The question is which of 10 crystals of space group R-3 has a band gap of 2.121 eV, within 0.200 eV. The band gap is calculated for one candidate at a time with r2SCAN in VASP. Geometries were taken from a previous relaxation with PBEsol. Values of mean atomic mass are known in advance for all candidates and are shown below.

| candidate | mean atomic mass (u) |
|---|---|
| Ge | 72.6 |
| CoPtF6 | 46.0 |
| CuBiC2O6 | 39.3 |
| Li16Ta2N8O | 22.3 |
| Pd3PtSe8 | 95.5 |
| Li8PbO6 | 23.9 |
| Li8SnO6 | 18.0 |
| NbAl10Mo | 38.2 |
| La2ScFeO6 | 47.5 |
| CoSnO3 | 45.1 |

Earlier results for crystals of space group R-3 indicate that those with a higher mean atomic mass mostly have a smaller band gap, and the choice was guided by this.

1. A first calculation for Li8SnO6 yields 4.864 eV.
2. To bring the result down, La2ScFeO6 was tried, having a higher mean atomic mass of 47.5 u. It gives 0.000 eV.
3. A linear estimate from the last two results places the target near a mean atomic mass of 34.6 u. The closest remaining candidate is NbAl10Mo, at 38.2 u, which gives 0.000 eV.
4. The value is too low. A candidate with a lower mean atomic mass, Li16Ta2N8O at 22.3 u, was calculated next and yields 3.922 eV.
5. Taking the last two results as a straight line, the target corresponds to a mean atomic mass of roughly 29.6 u. Li8PbO6 (23.9 u) is the nearest remaining candidate, and 3.019 eV is obtained for it.

No crystal meeting the criterion was identified in five runs. The required mean atomic mass is estimated to lie between 23.9 u and 38.2 u, judging from the results obtained and the rule followed in the search. None of the candidates not yet computed has a value in that range. The best result was recorded for Li8PbO6: 3.019 eV.